Among 10 crystals that contain niobium I want to find one with a heat capacity at 300 K of 18.7 J/(K·mol of atoms), within 0.3 J/(K·mol of atoms). The heat capacity at 300 K is computed with PBEsol in Quantum ESPRESSO for one candidate after another.

Here is the volume per atom of each candidate, as found in earlier calculations.

| candidate | structure | volume per atom (Å³) |
|---|---|---|
| NbIr3 | Cu3Au type | 14.6 |
| HfNbB4 | Pmmm | 9.4 |
| TiNb2B6 | R-3m | 8.9 |
| NbW | CsCl type | 16.4 |
| TiNb3C4 | Pm-3m | 10.7 |
| NbAlRu2 | Heusler | 14.3 |
| Ta2NbB6 | R-3m | 9.0 |
| LiNbO3 | R3c | 10.5 |
| KNbO2 | P6_3/mmc | 12.4 |
| NbAlIr2 | P4/mmm | 14.5 |

Earlier results tell me that, for crystals that contain niobium, the heat capacity at 300 K mostly follows the volume per atom. This guides which candidate I try next.

Starting with NbW, I get 24.0 J/(K·mol of atoms).

The result is too high. The next candidate should have a smaller volume per atom, so I take KNbO2, with 12.4 Å³, and obtain 19.9 J/(K·mol of atoms).

A linear estimate from the last two runs gives a volume per atom of about 11.2 Å³. The closest candidate still available is TiNb3C4, at 10.7 Å³, and it comes out at 18.3 J/(K·mol of atoms).

I was aiming for 18.7 J/(K·mol of atoms). By the guiding rule and what I have computed, the volume per atom of the crystal I am after should lie between 10.7 Å³ and 12.4 Å³. None of the remaining candidates sits in that interval, so I end the search. The closest was TiNb3C4, at 18.3 J/(K·mol of atoms).